The target is a volume per atom of 21.23 Å³ for AlP (zinc blende), within 0.02 Å³. The setting to vary is strain along [110] under uniaxial stress. Each run uses PBE in Quantum ESPRESSO. The settings at which a calculation may be performed are restricted to 0, +1.2, +2.4 and +3.6 %.

The search begins at 0 %. There the value is 20.87 Å³. So far the result was too low. It is known that stretching a crystal usually gives it more volume. That pointed to +2.4 % as the next setting. The run gave 21.11 Å³. The last two runs give a straight line. That line hits the target at roughly +3.6 %. So the next run is at +3.6 %. It yields 21.23 Å³. This result is within the tolerance. In total the search used three runs.

The table shows each run in turn. The first row is the first run made.

```
strain (%),volume per atom (Å³)
0,20.87
2.4,21.11
3.6,21.23
```